Which of 14 crystals that contain germanium has a minimum direct gap of 1.8 eV, within 0.2 eV? The minimum direct gap is calculated for one candidate at a time with PBEsol in CP2K 2026.2. The calculations start from structures that were relaxed earlier with r2SCAN.

The search is guided by the mean atomic mass, which is known for each candidate and listed here.

```
candidate           mean atomic mass (u)
Si3Ge2 (C2/m)                      45.90
K2GeF6 (P-3m1)                     29.42
ZrHfGe2O6 (P4/mmm)                 51.10
GeSn3O8 (Pmmm)                     46.40
Si3Ge3N8 (P-6)                     29.59
Si2GeO6 (C2)                       24.98
Si3Ge3N8 (C2)                      29.59
SiGeO4 (P6_3mc)                    27.45
MgCdSiGeO6 (R3)                    33.34
Ti2NiPtGe2 (P-4m2)                 82.46
Si2GeN4 (Imma)                     26.40
SiGeSn2O8 (I-4)                    38.84
GePb4Te5 (R-3m)                   153.94
Si2GeSnO8 (Pm)                     31.29
```

The choice of candidates is guided by earlier results for crystals that contain germanium: there, a higher mean atomic mass mostly comes with a smaller minimum direct gap.

The search begins with SiGeO4, which gives 4.3 eV. Because the value is too high, the search turns to Ti2NiPtGe2, which has a higher mean atomic mass (82.46 u). The calculation gives 0.7 eV. The last two results, joined by a straight line, meet the target at a mean atomic mass of about 65.65 u. Of the remaining crystals, ZrHfGe2O6 (51.10 u) is closest. It gives 1.4 eV. From the last two points, a straight line predicts a mean atomic mass of roughly 33.18 u. The nearest remaining crystal is MgCdSiGeO6, with 33.34 u. It yields 3.2 eV. By a straight line through the two latest results, the target lies near a mean atomic mass of 47.15 u. So next is GeSn3O8, at 46.40 u: 0.6 eV. From the last two points, a straight line predicts a mean atomic mass of roughly 40.37 u. The nearest remaining crystal is SiGeSn2O8, with 38.84 u. It yields 1.7 eV. That meets the target of 1.8 eV within the tolerance, and the search stops after six runs.